The question addressed was at which share of As replaced by P the formation energy of GaAlAs2 (Cm) attains -0.584 eV/atom, within 0.004 eV/atom. It was answered by r2SCAN calculations performed with VASP. Calculations can be performed only at the following settings: 0, 33.3, 50, 83.3 and 100 %.

A first calculation was made at 0 %, yielding -0.542 eV/atom. A value above the target was obtained in the first run, which used a setting at one end of the range. The search is therefore continued on the one remaining side, with 50 %. The result is -0.584 eV/atom. The tolerance is met, and the search is concluded with two runs in total.